Finding the biaxial strain in the (110) plane that gives AlP (zinc blende) a desired density

To find out which biaxial strain in the (110) plane gives AlP (zinc blende) a density of 2.38 g/cm³, within 0.01 g/cm³, we carry out a series of LDA calculations in CP2K. Calculations are available only at the following settings: -1.6, -0.8, 0, +0.8 and +1.6 %.

Starting at 0 %, the result is 2.41 g/cm³. The value so far is too high. Since stretching a crystal usually lowers its density, the next setting to try is +0.8 %, which gives 2.38 g/cm³. The result lies within the tolerance of the target value, so no further runs are needed.